Among 8 crystals of space group P4/mmm that contain bromine, we look for one whose band gap lies within 0.10 eV of 2.91 eV. The calculations use GPAW at the PBE+D3(BJ) level, one candidate at a time.

The mean atomic mass of each candidate is already known and is listed below.

```json
[
  {"candidate": "K2CdH2Br2", "mean atomic mass (u)": 50.3},
  {"candidate": "K2CaH2Br2", "mean atomic mass (u)": 40.0},
  {"candidate": "SrLi4Se2Br2", "mean atomic mass (u)": 48.1},
  {"candidate": "K2ZnH2Br2", "mean atomic mass (u)": 43.6},
  {"candidate": "SrLi4S2Br2", "mean atomic mass (u)": 37.7},
  {"candidate": "K2SrH2Br2", "mean atomic mass (u)": 46.8},
  {"candidate": "CuBr2", "mean atomic mass (u)": 74.5},
  {"candidate": "Rb5PBr2", "mean atomic mass (u)": 77.3}
]
```

In earlier results for crystals of space group P4/mmm that contain bromine, crystals whose mean atomic mass is higher mostly have a band gap that is smaller. This trend steers the search.

The first candidate is SrLi4Se2Br2, with a calculated band gap of 2.66 eV. The last result is short of the target, so the search moves to K2SrH2Br2, which has a lower mean atomic mass (46.8 u). It returns 2.96 eV. This crystal meets the target of 2.91 eV, which concludes the search after two runs.